# Minimum direct gap screening across films with (010) faces

Target: a minimum direct gap of 1.57 eV, within 0.09 eV, among 11 films with (010) faces. Each candidate is calculated separately with PBEsol in the unnamed code. Earlier calculations give the following values of the mean nearest-neighbour distance for the candidates.

| candidate | crystal structure | film | mean nearest-neighbour distance (Å) |
|---|---|---|---|
| In2Ag3BiO6(010) | C2/m | 15.3 Å | 2.086 |
| Pb7Se2S5(010) | C2/m | 8.5 Å | 2.739 |
| Mg2TaN3(010) | C2/m | 9.2 Å | 2.047 |
| NbGaO4(010) | P2/c | 11.1 Å | 1.891 |
| Li3Al2GaO6(010) | C2/m | 12.8 Å | 1.913 |
| Ge2SnTe2Se(010) | Cm | 10.4 Å | 2.691 |
| Mg2CdSe3(010) | Cc | 12.7 Å | 2.548 |
| Al5As2P3(010) | Imm2 | 9.8 Å | 2.372 |
| AlGaIn3As5(010) | Cm | 4.2 Å | 2.466 |
| SrW2O6(010) | C2/m | 17.6 Å | 1.942 |
| ZnCd3Ge4N8(010) | – | 14 Å, Zn at the surface | 1.915 |

Trend for films with (010) faces from earlier results: larger mean nearest-neighbour distance, mostly smaller minimum direct gap. The search follows this trend.

Starting with NbGaO4(010) gives 2.68 eV.

Above target, so the next choice is AlGaIn3As5(010), with a larger mean nearest-neighbour distance of 2.466 Å. It yields 1.59 eV.

This is within the tolerance of the target, so this crystal is the one sought.